Reaching a target work function in LiCdAg2 (Heusler) by adjusting the thickness of a film with (110) faces

The question is at which thickness of a film with (110) faces the work function of LiCdAg2 (Heusler) reaches 3.99 eV, within 0.01 eV. Calculations with PBE in VASP 6.6.1 are used to answer it. No settings other than 4.7, 7, 9.4 and 11.7 Å can be run.

The initial run is made at 4.7 Å and gives 3.78 eV. The first run used an extreme setting, and its value was too low. Only settings on one side therefore remain. The next run uses 7 Å. It gives 3.95 eV.

The last step went the right way but not far enough. The next run is at 11.7 Å, further on. It gives 3.99 eV. This lies within the tolerance of the target, and the search ends.